The question is at which pressure the mean nearest-neighbour distance of Co (fcc) reaches 2.4550 Å, within 0.0030 Å. Calculations with PBE in SIESTA answer it. Calculations are available only at 0, 5, 10 and 20 GPa.

At 20 GPa, the first run gives 2.4276 Å.
The last value was too low. It is known that pressure usually brings the atoms closer together. We therefore try 5 GPa. With this setting the result is 2.4707 Å.
A linear estimate from the last two runs puts the target near 10.5 GPa. The closest setting that can be used is 10 GPa. The run there gives 2.4560 Å.
The target of 2.4550 Å is met at 10 GPa, with 2.4560 Å.